In this example we search 13 crystals that contain aluminium for a volume per atom of 18.5 Å³, allowing 0.6 Å³, and we calculate the volume per atom of one candidate at a time with PBE in the unnamed plane-wave code. For each candidate the mean atomic mass is already known, as the following table shows.

| candidate | mean atomic mass (u) |
|---|---|
| ScAlN2 (Pmmm) | 24.99 |
| AlIn2N3 (P4/mmm) | 49.77 |
| Sc2AlAs3 (P4/mmm) | 56.94 |
| AlIn (P6/mmm) | 70.90 |
| AlGa2Sb3 (R-3m) | 88.62 |
| Al2GaP3 (I-4m2) | 36.10 |
| Al2Si (F-43m) | 27.35 |
| Al4Cl (P6/mmm) | 28.68 |
| Al3Pt (P-4m2) | 69.01 |
| Al2O3 (P6/mmm) | 20.39 |
| Al4O (P6/mmm) | 24.79 |
| AlGa2As3 (P6_3mc) | 65.20 |
| AlFe3B (Pm-3m) | 41.07 |

Since earlier results for crystals that contain aluminium mostly pair a higher mean atomic mass with a larger volume per atom, we can use the mean atomic mass to steer the search among these candidates.

Beginning with Sc2AlAs3, we find a volume per atom of 32.7 Å³. As the last result is too high, we pick Al2O3, whose mean atomic mass of 20.39 u is lower, and find 11.2 Å³. A straight line through the last two results puts the target at a mean atomic mass of about 32.80 u. Of the crystals left, Al2GaP3 comes nearest, with 36.10 u, and it gives 20.9 Å³. If we draw a straight line through the last two results, the target falls at a mean atomic mass of roughly 32.21 u. The closest remaining candidate is Al4Cl, at 28.68 u, which yields 22.6 Å³. Against the rule of thumb, the result for Al4Cl moved away from the target, so the mean atomic mass alone does not settle the matter. We proceed with the next step. Since the result is too high, Al4O comes next. Its mean atomic mass of 24.79 u is lower. The calculation gives 18.9 Å³. Since this is within the tolerance of the target, this crystal is the one we were looking for.